The task is to find, among 9 films with (001) faces, a crystal with a surface energy of 0.61 J/m², give or take 0.04 J/m². Calculations with r2SCAN+D4, carried out in the unnamed code, are made for one candidate after another. The mean nearest-neighbour distance of every candidate is already known from earlier calculations, as the following table shows.

```
candidate	crystal structure	film	mean nearest-neighbour distance (Å)
Al2Ga2SiO8(001)	C2/m	7.5 Å	1.78
In(001)	fcc	9.2 Å	3.31
Sr2NF(001)	Fd-3m	5.3 Å	2.48
ZnSb2(001)	Pa-3	9.8 Å	2.69
SrSi2(001)	P4_332	6.5 Å	2.62
Al(001)	fcc	6.0 Å	2.81
LaSb(001)	rock salt	6.5 Å	3.21
Sr3SiO(001)	Pnma	10.6 Å	2.63
Th2CeO6(001)	Immm	11.7 Å	2.31
```

The choice of candidates is guided by what earlier results show for films with (001) faces, namely that those with a larger mean nearest-neighbour distance mostly have a lower surface energy.

1. The search begins with SrSi2(001), which yields 1.00 J/m².
2. Since the value lies above the target, we turn to a crystal with a larger mean nearest-neighbour distance, namely Al(001) with 2.81 Å, and obtain 1.21 J/m².
3. The calculation for Al(001) goes against the rule of thumb, since the result moved away from the target. Other factors besides the mean nearest-neighbour distance matter, but we continue the search. Since the value lies above the target, we turn to a crystal with a larger mean nearest-neighbour distance, namely In(001) with 3.31 Å, and obtain 0.46 J/m².
4. A linear estimate from the last two results places the target at a mean nearest-neighbour distance of roughly 3.21 Å. Among those left, LaSb(001), with 3.21 Å, is nearest, and its result is 0.61 J/m².

With that, the search is over, since this crystal matches the target within the tolerance after four runs.